The question is which strain along [0001] under uniaxial stress brings the band gap of B2SbAs (R3m) to 0.651 eV, within 0.001 eV. It is answered with PBEsol in GPAW 26.7.0. Values are available at -3, -1.5, 0, +1.5 and +3 %. Other settings have no entries.

The first run, at +1.5 %, gives 0.561 eV.

Too low. A single run gives no direction, so we try -1.5 %. The result is 0.652 eV.

That is within the tolerance. In total the search took two runs.

By interpolation between the runs, the value 0.651 eV lies at about -1.47 %.